We have 13 crystals that contain gallium and want one with an effective electron mass of 0.051 mₑ, give or take 0.010 mₑ. The effective electron mass is obtained from PBEsol calculations in VASP 6.6.1, for one candidate after another. Earlier calculations give the following values of minimum direct gap for the candidates.

```
candidate    structure  minimum direct gap (eV)
GaSbO4            C2/m                     1.45
GaIn2P3             Cm                     0.74
Ga2Se2S             Cm                     0.65
BaAlGaBr2O3      P-62c                     2.67
Al3Ga2Sb4As       Imm2                     0.46
GaIn6P7             R3                     0.70
YAl2Ga3N6        P-4m2                     1.73
GaN               R-3m                     1.15
Al2GaIn3N6          Cm                     0.87
Ga2InBiO6           R3                     2.53
AlGa3SbAs3        Pmm2                     0.31
AlGa2In3P6          Cm                     0.94
ZnAlGaS4           I-4                     2.85
```

The choice is guided by what earlier results show for crystals that contain gallium, namely that a larger minimum direct gap mostly comes with a larger effective electron mass. The search begins with BaAlGaBr2O3, which gives 0.327 mₑ. That is too high, so next we take a crystal with a smaller minimum direct gap: Ga2Se2S, whose minimum direct gap is 0.65 eV. It gives 0.144 mₑ. The result lies above the target. We therefore move to AlGa3SbAs3, with a smaller minimum direct gap of 0.31 eV, and obtain 0.030 mₑ. The linear estimate from the last two results places the target near a minimum direct gap of 0.37 eV. The closest remaining candidate is Al3Ga2Sb4As, at 0.46 eV, which yields 0.056 mₑ. This result is within the tolerance of the target value, so the search stops, having needed four runs.